Matching a required effective hole mass within crystals of two elements

There are 12 crystals of two elements to choose from, and the goal is an effective hole mass of 2.467 mₑ within 0.070 mₑ. Candidates are calculated in turn with r2SCAN in VASP.

The band gap of each candidate is already known from earlier calculations:

```
candidate           band gap (eV)
Si5Ge7 (Pm)                 0.624
AlSb (zinc blende)          1.490
Ag2S (Pn-3m)                1.916
Ru2Ge3 (P-4c2)              0.460
Si3Ge2 (R3m)                0.625
HfO2 (P2_1/c)               4.592
CsI (rock salt)             4.457
Be3P2 (Ia-3)                1.228
Cs3Bi (Fm-3m)               0.784
HfO2 (P4_2/mnm)             4.533
SnO2 (rutile)               1.732
TlF (CsCl type)             1.710
```

Earlier results for crystals of two elements show that those with a larger band gap mostly have a larger effective hole mass. That guides the choice of the next candidate.

First up is Si5Ge7. Its effective hole mass comes out at 0.144 mₑ. The result is below the target, so I moved to a crystal with a larger band gap, namely HfO2 (P2_1/c) at 4.592 eV. It gives 2.509 mₑ. That result is within the tolerance of the target, so this is the crystal the search was after.